Target: a Fermi velocity of 3.33 ×10⁵ m/s, within 0.03 ×10⁵ m/s, for Fe3Pt (Cu3Au type). Setting varied: biaxial strain in the (111) plane. Method: r2SCAN in VASP. Only the settings -0.5, 0, +0.5 and +1 % can be computed.

A first calculation at 0 % returns 3.06 ×10⁵ m/s. One run cannot show the direction for a value below the target. A run at −0.5 % is added and gives 3.00 ×10⁵ m/s.

The direction was wrong. At +0.5 %, on the other side, the value is 3.35 ×10⁵ m/s. This matches the target within the tolerance. The search ends here, after three runs. Exactly 3.33 ×10⁵ m/s would follow at about +0.466 %, by interpolation between the runs.